### Screening crystals of three elements by density

Using PBEsol in SIESTA 5.4.2, we go through 10 crystals of three elements one at a time, looking for a density of 5.405 g/cm³ within 0.100 g/cm³.

The table below gives the mean atomic mass of each candidate, which is known beforehand.

| candidate | structure | mean atomic mass (u) |
|---|---|---|
| Sr2CuO3 | Immm | 48 |
| MgZn3O4 | P-4m2 | 36 |
| SiPbC2 | R3m | 65 |
| BiPS4 | I-4 | 61 |
| GeBi2Te4 | R-3m | 143 |
| Al4NiAg3 | R3 | 61 |
| WSnO5 | Pmn2_1 | 55 |
| Zr3GeO8 | Pmmm | 40 |
| Al2RhRu | P2/m | 64 |
| Pb5Te4S | I4/mmm | 158 |

The choice is guided by earlier results for crystals of three elements, in which those with a higher mean atomic mass mostly have a higher density. First up is Al2RhRu, with a density of 8.088 g/cm³. That is too high, so next we take a crystal with a lower mean atomic mass: MgZn3O4, whose mean atomic mass is 36 u. It gives 4.969 g/cm³. By a linear estimate, the target should sit at a mean atomic mass near 40 u. So we try Zr3GeO8, whose mean atomic mass of 40 u is closest, and obtain 5.433 g/cm³. So this is the crystal we wanted, and the search ends here.